Among 14 films with (001) faces that contain chlorine, we want one whose ionisation energy is 8.090 eV, within 0.100 eV. The ionisation energy is calculated for each candidate in turn, with HSE06@PBE in GPAW. The geometries were taken as relaxed with PBEsol, a different method from the one used for these results. We already have the band gap of every candidate from earlier calculations. The table sums it up.

```
candidate        crystal structure                     film  band gap (eV)
CaCl2(001)                       –  10 Å, Ca at the surface           6.38
Na3Ag2Cl5(001)                   –  14 Å, Ag at the surface           3.20
CsAgCl2(001)                     –  11 Å, Ag at the surface           4.30
NaClO3(001)                 P2_1/m                   18.7 Å           6.78
BaCl2(001)                    Pnma                    4.7 Å           7.13
RbCl(001)                rock salt                    6.5 Å           6.02
AgCl(001)                rock salt                   10.9 Å           2.55
Ba2Ca3Cl10(001)                  –  10 Å, Ba at the surface           5.33
Sr2Ca3Cl10(001)                  –  10 Å, Sr at the surface           5.97
NaCl(001)                        –  14 Å, Na at the surface           6.36
KClO4(001)                    Pnma                    7.3 Å           7.65
CsCl(001)                rock salt                   13.8 Å           5.94
CdBiS2Cl(001)                 Pnma                    6.3 Å           2.07
Hg2P3Cl(001)                  C2/c                   11.2 Å           0.55
```

Within films with (001) faces that contain chlorine, the ionisation energy is mostly higher when the band gap is larger, based on earlier results. We lean on that here.

Starting with KClO4(001), we get an ionisation energy of 8.889 eV.

Since the value is too high, we try CsCl(001), which has a smaller band gap of 5.94 eV. Result: 6.793 eV.

Linear estimate from the last two results: a band gap of about 7.00 eV. Among the candidates left, BaCl2(001) is closest (7.13 eV) and gives 8.762 eV.

The straight line through the two most recent results hits the target at about 6.72 eV in band gap. Nearest remaining is NaClO3(001), at 6.78 eV, giving 7.845 eV.

Closing note on this search. The results so far, read together with the guiding rule, put the band gap of the wanted crystal between 6.78 eV and 7.13 eV. Among the candidates not yet tried, none has a band gap in that range. Nearest so far: 7.845 eV, for NaClO3(001).